To settle which biaxial strain in the (100) plane yields a minimum direct gap of 2.26 eV for Ba2HfTiO6 (P4/mmm), within 0.01 eV, a series of r2SCAN+rVV10 calculations was run in the unnamed code. Runs are available at 0, +0.75, +1.5 and +2.25 % and at no other settings.

The first run, at 0 %, gives 2.35 eV. The search began at the edge of the range, where the result turned out too high. That narrowed the options to settings on one side only, and the following run, with +0.75 %, gives 2.32 eV. A straight line through the last two runs reaches the target at about +2.25 %. The nearest available setting is +2.25 %, which gives 2.27 eV. That is within the tolerance, so the search ends there, after three runs.